This entry tracks the search for the thickness of a film with (010) faces that brings the minimum direct gap of InAlN2 (Pna2_1) to 1.676 eV, within 0.004 eV, using r2SCAN calculations in VASP. The crystal structures were relaxed with PBEsol before these calculations. The available runs cover 6.6, 10, 13.3 and 16.6 Å, and nothing in between or beyond.

A first calculation at 16.6 Å comes out at 1.771 eV. An extreme setting was tried first. The value there is too high. Only one direction is left open. Setting 10 Å is run next. It yields 1.685 eV.

Still short of the target, though moving the right way. Going on to 6.6 Å gives 1.675 eV. This is close enough to the target of 1.676 eV, and the search ends after three runs.

All runs mentioned so far are collected below, in the order they were carried out.

| thickness (Å) | minimum direct gap (eV) |
|---|---|
| 16.6 | 1.771 |
| 10 | 1.685 |
| 6.6 | 1.675 |